## Control of lattice parameter c in NiS (NiAs type) by pressure

The objective is a lattice parameter c of 5.02 Å for NiS (NiAs type), to within 0.01 Å, by adjusting the pressure. Each run is a PBEsol calculation in VASP. Calculations are available only at the following settings: 0, 5, 10 and 15 GPa.

A first calculation at 0 GPa yields 5.07 Å.

The value so far is too high. Since pressure usually shortens the lattice parameters, the next run uses 5 GPa, which gives 5.02 Å. This satisfies the tolerance, and the search is concluded.